## A target minimum direct gap among crystals that contain zirconium

Target: a minimum direct gap of 3.934 eV, with a tolerance of 0.100 eV. Candidates: 14 crystals that contain zirconium. Each is calculated in turn with r2SCAN in GPAW. Earlier calculations give the following values of formation energy for the candidates:

| candidate | formation energy (eV/atom) |
|---|---|
| Zr7N4O8 (P-1) | -3.045 |
| ZrTi3O8 (C222) | -3.391 |
| ZrSeS (C2) | -1.705 |
| ZrGeSn2Se4S4 (C2) | -0.628 |
| Sr3Zr2PbO9 (P4/mmm) | -2.986 |
| Sr2ZrTiO6 (I4/m) | -3.508 |
| Sr3Zr2HfO9 (P4/mmm) | -3.576 |
| ZrRuN2 (R-3m) | -0.904 |
| ZrTiGe2O6 (P4mm) | -2.348 |
| Sr3ZrTi2O9 (Cmmm) | -3.465 |
| Ba3ZrTi2O9 (P4/mmm) | -3.430 |
| SrZrAl2O6 (R32) | -3.266 |
| Ba3ZrTi2O9 (Amm2) | -3.445 |
| Zr3Hf3N4O6 (Cm) | -2.945 |

Earlier results for crystals that contain zirconium point to a trend. A higher formation energy mostly comes with a smaller minimum direct gap, so we pick candidates accordingly.

The first candidate is ZrRuN2, with a minimum direct gap of 0.914 eV. Because the result is too low, Sr3Zr2HfO9 is calculated next. Its formation energy of -3.576 eV/atom is lower, and it yields 4.300 eV. A straight line through the last two results puts the target at a formation energy of about -3.287 eV/atom. Of the remaining candidates, SrZrAl2O6 comes closest, with -3.266 eV/atom, and gives 3.950 eV. The value is within the tolerance, so the search ends with this crystal after three runs.